For CaCdBr4 (single layer), I'm looking for the share of Ca replaced by Sr that gives a lattice parameter a of 4.2801 Å ± 0.0080 Å, using MACE-MPA-0 in MACE. The settings we could run are 0, 25, 50, 75 and 100 %. Nothing in between was computed.

At 75 % the result is 4.3115 Å.

Above target. To see which way to go, the next run is at 50 %, with 4.2749 Å. That meets the target of 4.2801 Å within the tolerance. The search is finished.